### Selecting one of the crystals that contain phosphorus by its minimum direct gap

Goal: a minimum direct gap of 1.1 eV, within 0.1 eV. Candidates: 12 crystals that contain phosphorus. Method: LDA in SIESTA 5.4.2, one candidate per run. The structures used here come from an earlier relaxation with PBEsol. We already have the mean atomic mass for all candidates. They are listed here.

```
candidate     structure  mean atomic mass (u)
Na6AsPO8            P23                    23
Al4AsP3              Pm                    34
Ga2In3P5           Imm2                    64
Al3Ga2As4P        I-4m2                    55
AlB3P2N2           P3m1                    19
AlGaP2O8             C2                    24
Al3Ga4P7            R3m                    41
BP          zinc blende                    21
GaIn2P3            P3m1                    65
CdPO3                R3                    38
Al2In3SbP4           Cm                    64
AlGaP2S8             C2                    35
```

Among crystals that contain phosphorus, earlier results link mean atomic mass and minimum direct gap: those with a higher mean atomic mass mostly have a smaller minimum direct gap. This helps us pick.

We calculate CdPO3 first. It gives 1.5 eV.

The result is above the target. Next: a crystal with a higher mean atomic mass, namely Al3Ga2As4P (55 u). Result: 1.2 eV.

So the search ends with this crystal, close enough to 1.1 eV.